Problem: at which biaxial strain in the (100) plane does the in-plane stress of WMoSi4 (Cmmm) reach 15.984 GPa, within 2.000 GPa? We answer this with LDA calculations in the unnamed code. Calculations are available only at the following settings: -3, -1.5, +1.5 and +3 %.

To start, we try −1.5 %, which gives −9.800 GPa.

So far the result is too low. We know that more stretching needs more tensile stress. Following that, the next run uses +3 % and yields 15.004 GPa. So +3 % is the answer, giving 15.004 GPa.